The aim here is to find, among 11 crystals that contain germanium, one with a volume per atom of 21.7 Å³ to within 0.4 Å³. Each candidate gets its own PBEsol calculation in GPAW, one after the other. Each candidate's mean atomic mass is known in advance, and the list is below.

| candidate | structure | mean atomic mass (u) |
|---|---|---|
| PdPtSiGe | Pmn2_1 | 101 |
| Si7Ge9 | Pm | 53 |
| Ge3Sn3N8 | Pm | 49 |
| ZnGeN2 | R-3m | 42 |
| YNi2Ge2 | I4/mmm | 70 |
| TiTaGe2 | R-3m | 94 |
| GePb3C2 | P3m1 | 120 |
| GePbTe2 | Pm | 134 |
| GeSn3Se4 | P4/mmm | 93 |
| TiVSiGe | Pmm2 | 50 |
| Sc2GeTe2SeS | Imm2 | 76 |

In earlier results for crystals that contain germanium, those with a higher mean atomic mass have tended to show a larger volume per atom, and we use that to choose the next candidate.

First up is ZnGeN2, with a volume per atom of 9.5 Å³.

Too low. Going to a higher mean atomic mass, we tried TiTaGe2 (94 u) and got 17.2 Å³.

A straight line through the last two results puts the target at a mean atomic mass of about 124 u. Of the candidates left, GePb3C2 comes closest, with 120 u, and it gives 21.9 Å³.

This is the one we were looking for, found after three runs.